## Going through crystals of space group R3m to hit a chosen minimum optical phonon frequency

Goal: find, among 13 crystals of space group R3m, a crystal with a minimum optical phonon frequency of 85.5 cm⁻¹, within 4.0 cm⁻¹. We run PET-OMat-S in UPET on one candidate at a time.

Here is the mean nearest-neighbour distance of each candidate, from earlier calculations:

```
candidate   mean nearest-neighbour distance (Å)
AlIn2As2P5                               2.4394
AlGaIn3Sb5                               2.7742
AlB3As2P2                                2.0618
HfVCN                                    2.1616
SrLi4TeC                                 2.4349
Cu4Ag3Pt                                 2.6270
Cd5Se4S                                  2.6503
TiTaNb2Ni8                               2.5018
ScAl2InN4                                2.1497
WMoGe                                    2.6789
Ga7Sb6P                                  2.6199
Al2Co2Cu3                                2.5329
CoNi4AgSn2                               2.5481
```

In crystals of space group R3m, the trend from earlier results is that the minimum optical phonon frequency is mostly lower where the mean nearest-neighbour distance is larger. We'll let that guide the choice.

Starting with CoNi4AgSn2, the result is 46.4 cm⁻¹. This is too low. A crystal with a smaller mean nearest-neighbour distance is next. This is HfVCN, with a mean nearest-neighbour distance of 2.1616 Å. It gives 136.8 cm⁻¹. Fitting a straight line through the last two results, we'd want a mean nearest-neighbour distance of roughly 2.3809 Å. SrLi4TeC comes closest among the rest at 2.4349 Å. It gives 60.0 cm⁻¹. If you put the results so far next to the rule that guided the search, the window for mean nearest-neighbour distance is 2.1616 Å to 2.4349 Å. That's where the crystal we're after should be. The trouble is that none of the remaining candidates lands there. Our nearest result is for SrLi4TeC: 60.0 cm⁻¹.